# The density of CsPbCl3 (cubic perovskite) and the share of Cl replaced by I needed to reach a given value

We now ask at which share of Cl replaced by I the density of CsPbCl3 (cubic perovskite) reaches 4.03 g/cm³, to within 0.05 g/cm³, and we answer this with calculations using PBE in CP2K. We should keep in mind that runs are possible only at 0, 33.3, 66.7 and 100 %.

The first run, at 100 %, gives 4.48 g/cm³. A value that is too high at an end of the range tells us which way to go, since settings exist on one side only. The next step is 66.7 %, and this run gives 4.35 g/cm³.

Since the last step helped but did not reach the target, we go further, to 33.3 %, where the calculation gives 4.13 g/cm³. The direction was right and the step too short, so we continue to 0 % and find 3.88 g/cm³. No available setting meets the target of 4.03 g/cm³. It lies between the results for 0 % and 33.3 %, which are neighbours, but both miss the tolerance. Of these, 33.3 % comes closest with 4.13 g/cm³, and linear interpolation places the target at about 20 %.

For reference, the runs discussed above are gathered in the following table in the order in which they were made.

```
share replaced (%)	density (g/cm³)
100	4.48
66.7	4.35
33.3	4.13
0	3.88
```